This search goes through 15 antimony-doped crystals one at a time, calculating the change in volume per atom with PBEsol in VASP, until one reaches 2.5 % within 0.2 %.

For each candidate, the distance to the site's neighbours from previous calculations is listed below.

| candidate | crystal structure | defect | mean distance to neighbours (Å) |
|---|---|---|---|
| Ag3PS4 | Pmn2_1 | Sb-doped, cell of 32 atoms | 2.535 |
| CoNi3Si2 | Pmc2_1 | Sb-doped, cell of 24 atoms | 2.505 |
| Si3GeO8 | R-3 | Sb-doped, cell of 24 atoms | 2.100 |
| BeSe | zinc blende | Sb-doped, cell of 54 atoms | 2.374 |
| SiC | zinc blende | Sb-doped, cell of 32 atoms | 2.084 |
| Ge | P6_3/mmc | Sb-doped, cell of 36 atoms | 2.650 |
| Si2GeN4 | Cc | Sb-doped, cell of 28 atoms | 2.101 |
| CdSnP2 | I-42d | Sb-doped, cell of 32 atoms | 2.589 |
| TiZnCdSe4 | I-4 | Sb-doped, −3% biaxial strain in the (001) plane, cell of 35 atoms | 2.724 |
| Si7Ge | P-43m | Sb-doped, cell of 32 atoms | 2.573 |
| MgHg2Te2S | P3m1 | Sb-doped, cell of 24 atoms | 2.555 |
| CdP2 | Pna2_1 | Sb-doped, cell of 24 atoms | 2.485 |
| Si5GeSnC5 | Cm | Sb-doped, cell of 36 atoms | 2.120 |
| Si5SnC6 | P3m1 | Sb-doped, cell of 48 atoms | 2.091 |
| Ni2MoSi3 | R3m | Sb-doped, cell of 24 atoms | 2.438 |

The choice is steered by earlier results for antimony-doped crystals, in which distance to the site's neighbours and change in volume per atom mostly move in opposite directions, a larger distance to the site's neighbours going with a smaller change in volume per atom.

Starting with Sb-doped CdSnP2: 0.8 %. The value falls short, so we pick Sb-doped BeSe, with a smaller distance to the site's neighbours of 2.374 Å. Result: 1.1 %. As the result is below the target, the next candidate should have a smaller distance to the site's neighbours. Sb-doped Si2GeN4, at 2.101 Å, comes out at 4.8 %. Since that is too high, Sb-doped Si5GeSnC5 is run next for its larger distance to the site's neighbours (2.120 Å). It gives 2.4 %. This crystal is the one sought, and the search ends.